Sought: the biaxial strain in the (0001) plane that gives Sb8TeSe3 (P3m1) a mean nearest-neighbour distance of 2.8690 Å ± 0.0030 Å. Method: r2SCAN. Program: VASP. Calculations are available only at -3.6, -2.4, -1.2 and 0 %.

The first run, at 0 %, gives 2.9029 Å.
It is known that stretching a crystal usually moves its atoms apart. As the value so far is too high, the search continued with -2.4 %. The result was 2.8775 Å.
By a linear estimate from the two latest runs, the target lies at about -3.2 %. The run is made at -3.6 %, the nearest possible setting, and gives 2.8637 Å.
The target 2.8690 Å lies between the results for -3.6 % and -2.4 %, which are adjacent settings. Neither is within the tolerance. Of the two, -3.6 % is closer (2.8637 Å). A straight line between them gives about -3.1 % for the target.